Which of 14 crystals that contain strontium has a formation energy of −1.4575 eV/atom, within 0.0900 eV/atom? The formation energy is calculated with PBEsol in VASP, one candidate at a time. The volume per atom of each candidate is known from earlier calculations and is listed in the following table.

<table>
<tr><th>candidate</th><th>volume per atom (Å³)</th></tr>
<tr><td>SrCr7O12 (Im-3)</td><td>9.82</td></tr>
<tr><td>Sr2BrN (R-3m)</td><td>23.88</td></tr>
<tr><td>Sr2TaSnO6 (P4/mmm)</td><td>13.71</td></tr>
<tr><td>Sr4Te3Se (Pm-3m)</td><td>34.72</td></tr>
<tr><td>SrHfC3N6 (R3)</td><td>15.93</td></tr>
<tr><td>SrCd2CO (P3m1)</td><td>17.36</td></tr>
<tr><td>Sr4SeO3 (Pm-3m)</td><td>20.89</td></tr>
<tr><td>Sr3Al2Si2 (Immm)</td><td>27.11</td></tr>
<tr><td>SrCaAsBr (P4/mmm)</td><td>28.44</td></tr>
<tr><td>SrHf2PbSe6 (Amm2)</td><td>26.22</td></tr>
<tr><td>Sr2NiPtO6 (P-3m1)</td><td>12.91</td></tr>
<tr><td>BaSrZrRuO6 (Pmmm)</td><td>13.27</td></tr>
<tr><td>SrLa (Cmmm)</td><td>41.37</td></tr>
<tr><td>SrNb2O6 (P4/mmm)</td><td>13.61</td></tr>
</table>

The choice is guided by earlier results for crystals that contain strontium, in which the formation energy is mostly higher where the volume per atom is larger.

Starting with SrLa, the result is 0.1885 eV/atom. Too high a value calls for a smaller volume per atom, and Sr2BrN, with 23.88 Å³, is calculated next, yielding −1.4330 eV/atom. This is the crystal that was sought, and the search ends after two runs.